For HgSe (zinc blende), the pressure is sought at which its mean nearest-neighbour distance comes to 2.6502 Å, within 0.0020 Å, by means of r2SCAN calculations performed with VASP 6.6.1. Calculations are available only at 0, 0.5, 1 and 2 GPa, so the answer can be given only in terms of these settings.

Starting at 0 GPa, the first run returns 2.6818 Å. The present value is too high. Given that pressure usually brings the atoms closer together, the appropriate step is towards 1 GPa, and the run at that setting returned 2.6648 Å. A straight line through the last two runs reaches the target at about 1.86 GPa. The nearest available setting is 2 GPa, which gives 2.6492 Å. This falls within the tolerance around the target of 2.6502 Å, so the search closes after three runs.